### Tuning the in-plane stress of Al2CdSnO6 (P-3m1) by varying the biaxial strain in the (0001) plane

The question was at which biaxial strain in the (0001) plane Al2CdSnO6 (P-3m1) would have an in-plane stress of -2.0 GPa, to within 0.1 GPa. Calculations with LDA in CP2K were used to answer it. We were able to run the calculations at -1.5, -0.75, +0.75 and +1.5 % and at no other settings.

The search began at -0.75 %, with a result of -0.8 GPa. At this point the value was too high. From physics, more stretching needs more tensile stress. Following this, -1.5 % was run next and gave -2.0 GPa. This was within the tolerance of the target, so the search ended.